# Which strain along [1-100] under uniaxial stress gives B (R-3m) the wanted uniaxial stress

This search sought the strain along [1-100] under uniaxial stress giving B (R-3m) a uniaxial stress of 6.037 GPa, within 1.000 GPa. All runs used PBEsol with VASP. Runs were possible only at -3, -1.5, +1.5 and +3 %.

The first run, at −3 %, gave −13.159 GPa.

The last value came out too low. As more stretching needs more tensile stress, the appropriate side was clear, and +1.5 % produced 6.393 GPa.

This was within the tolerance, and the search for 6.037 GPa ended after two runs.

By interpolation, the exact target of 6.037 GPa lay at about +1.42 %.